Among 14 crystals of space group R32 that contain oxygen, we want one with a band gap of 6.6 eV, accepting a deviation of up to 0.2 eV. The candidates are run one by one with HSE06@PBE in GPAW 26.7.0. We did not relax the structures with the same method. They had been relaxed with PBEsol before these calculations.

To guide the choice, the table gives the mean atomic mass of every candidate, which we already have.

| candidate | mean atomic mass (u) |
|---|---|
| CsBe2BO3F2 | 27.5 |
| Al3GaO6 | 24.7 |
| CaZrAl2O6 | 28.1 |
| RbLiTa2O6 | 55.0 |
| RbLiNb2O6 | 37.4 |
| BaAl2SnO6 | 40.6 |
| ZnSnO3 | 46.4 |
| MgSiO3 | 20.1 |
| BaZrAl2O6 | 37.9 |
| HfAl2PbO6 | 53.6 |
| AlGaB2O6 | 21.4 |
| LuYAl2O6 | 41.4 |
| SrZrAl2O6 | 32.9 |
| LaAl2BiO6 | 49.8 |

Earlier results for crystals of space group R32 that contain oxygen show that those with a higher mean atomic mass mostly have a smaller band gap. We use this to guide the choice of candidates.

A first run for RbLiNb2O6 yields 3.6 eV.

Since the value is too low, we picked MgSiO3, which has a lower mean atomic mass of 20.1 u. The result is 7.1 eV.

A straight line through the last two results puts the target at a mean atomic mass of about 22.6 u. Of the remaining candidates, AlGaB2O6 (21.4 u) comes nearest, and it gives 6.6 eV.

With this value inside the tolerance, the search is complete and this crystal is the answer.